In this exercise, the formation energy of 13 crystals of 5 elements is calculated candidate by candidate with PBEsol in Quantum ESPRESSO, until one is found at -0.43 eV/atom within 0.09 eV/atom.

Earlier calculations provide the volume per atom for every candidate. These values are collected below.

```
candidate	volume per atom (Å³)
SiGe2CN4O2 (P1)	11.06
ZrHfCo4SiGe3 (Amm2)	13.79
KCaNbPbO6 (F-43m)	13.70
Na2InH4ClO4 (P4/nmm)	13.15
K3Ta2NbB2O12 (Amm2)	13.11
Cd4Hg2Te4SeS (C2)	31.77
Ga2In2SbAsP2 (Pm)	25.29
ZrHfTiNbSi4 (Pm)	15.88
Ti3CoNi2Si2Ge (Pm)	12.92
Zr12AlInCo2Sb2 (P-6)	20.34
SrZrTiPbO6 (Pmm2)	13.32
KSrNbSbO6 (F-43m)	13.63
MgAu2SiSe3S (Cm)	23.10
```

The choice is guided by a tendency seen in earlier results for crystals of 5 elements: a larger volume per atom mostly goes with a higher formation energy.

We begin with SiGe2CN4O2, for which the calculation gives -0.73 eV/atom. The result falls short of the target. We therefore turn to Ti3CoNi2Si2Ge, whose volume per atom is larger at 12.92 Å³, and obtain -0.81 eV/atom. The result for Ti3CoNi2Si2Ge has moved away from the target, contrary to the rule of thumb. Evidently the volume per atom is not all that determines the outcome. The search continues. As the result is too low, we proceed to ZrHfTiNbSi4, whose volume per atom of 15.88 Å³ is larger. The calculation gives -0.85 eV/atom. The rule of thumb fails for ZrHfTiNbSi4, whose result lies further from the target. Other factors besides the volume per atom must play a part. We continue the search. Since the value is too low, the next candidate should have a larger volume per atom. We choose Zr12AlInCo2Sb2 (20.34 Å³), which gives -0.47 eV/atom. The value is within the tolerance of the target, and this crystal is the one sought.